# Sulfur-doped crystals that contain arsenic screened for a target change in volume per atom

From a set of 10 sulfur-doped crystals that contain arsenic, a crystal with a change in volume per atom of -1.9 % (tolerance 0.1 %) is sought. The calculations are carried out with LDA in GPAW 26.7.0, for one candidate at a time.

The following table lists the distance to the site's neighbours of the candidates, taken from previous calculations.

```
candidate    crystal structure                     defect  mean distance to neighbours (Å)
Al5AsP4                    R3m  S-doped, cell of 40 atoms                           2.4104
In2AsP                    P3m1  S-doped, cell of 36 atoms                           2.5991
Al2AsP                   P-4m2  S-doped, cell of 32 atoms                           2.4182
AlGa2AsP2                 P3m1  S-doped, cell of 24 atoms                           2.4381
Si3As4                   P-43m  S-doped, cell of 28 atoms                           2.2974
Ga3As2P                   Imm2  S-doped, cell of 30 atoms                           2.4424
AlBAs2                     R3m  S-doped, cell of 28 atoms                           1.9857
Ga4As3P                  P-43m  S-doped, cell of 32 atoms                           2.4547
GaInSbAs                  P3m1  S-doped, cell of 36 atoms                           2.5822
Ga5InSb3As3               P3m1  S-doped, cell of 36 atoms                           2.4542
```

Earlier results for sulfur-doped crystals that contain arsenic show that those with a larger distance to the site's neighbours mostly have a larger change in volume per atom. This trend guides the choice of the next candidate. For the first candidate, S-doped Ga3As2P, the calculation yields 1.2 %. With the value too high, S-doped AlBAs2 is chosen next for its smaller distance to the site's neighbours of 1.9857 Å. The calculation returns -1.9 %. This crystal therefore meets the target of -1.9 % within the tolerance and is the one sought.